Selection from crystals of four elements by minimum direct gap

Using VASP with MN15, the minimum direct gap was computed candidate by candidate to find which of 8 crystals of four elements comes to 1.861 eV within 0.050 eV. Each candidate's mean nearest-neighbour distance has been obtained in earlier calculations. The values are summarised in the following table.

| candidate | structure | mean nearest-neighbour distance (Å) |
|---|---|---|
| CdCu2GeTe4 | I-42m | 2.620 |
| MgCu2GeTe4 | I-42m | 2.622 |
| AlCd2AgSe4 | I-42m | 2.483 |
| AlCd2AuSe4 | I-42m | 2.480 |
| Cu2HgGeTe4 | I-42m | 2.618 |
| ZnCu2GeTe4 | I-42m | 2.593 |
| Ga2Cu2Te3S | C2 | 2.427 |
| LiAlCd2Se4 | I-42m | 2.473 |

Among crystals of four elements, a larger mean nearest-neighbour distance has mostly gone with a smaller minimum direct gap in earlier results, and the choice of candidates follows this trend.

For Ga2Cu2Te3S, the first candidate, the result is 2.900 eV.

As the value is above the target, ZnCu2GeTe4 is chosen next for its larger mean nearest-neighbour distance of 2.593 Å, and it gives 1.879 eV.

Because this result lies within the tolerance, this crystal is the one sought, identified after two runs.